Which of these 10 crystals of space group P-31m comes to a lattice parameter a of 5.73 Å, within 0.02 Å? Each is calculated in turn with PBE+U using VASP. The table below gives the known mean atomic mass of every candidate.

```
candidate    mean atomic mass (u)
K2Ni2Ge2O7                     35
Cs2Ni2Si2O7                    42
LiCr2IO6                       33
Mn2Au5O6                       92
K2Ni2Si2O7                     28
Mn2Cu5O6                       40
Cs2Cr2In2O7                    55
Rb2Ni2Si2O7                    35
K2Mn4O7                        32
Na2Mn2Ge2O7                    32
```

Previous work on crystals of space group P-31m shows that their mean atomic masses and lattice parameters a mostly increase together, which guides the selection. For Mn2Cu5O6, calculated first, the result is 5.41 Å. The result is below the target. We turn to Cs2Cr2In2O7, whose mean atomic mass is higher at 55 u, and obtain 5.56 Å. To raise the result, we choose Mn2Au5O6, whose mean atomic mass of 92 u is higher. The calculation gives 5.73 Å. After three runs, Mn2Au5O6 gives 5.73 Å and meets the target.